# Finding the pressure at which ZnS (R3m) reaches a target mean nearest-neighbour distance

To find the pressure that brings the mean nearest-neighbour distance of ZnS (R3m) to 2.27 Å (tolerance 0.01 Å), we ran a series of PBEsol calculations in VASP. Within this study, runs can be made at 0, 3, 6 and 12 GPa and at no other setting.

We started at 0 GPa, which gives 2.32 Å.

At this stage the result was too high. It is known that pressure usually brings the atoms closer together, so 6 GPa was chosen next, giving 2.27 Å. After two runs, the setting 6 GPa gives 2.27 Å, which meets the target of 2.27 Å.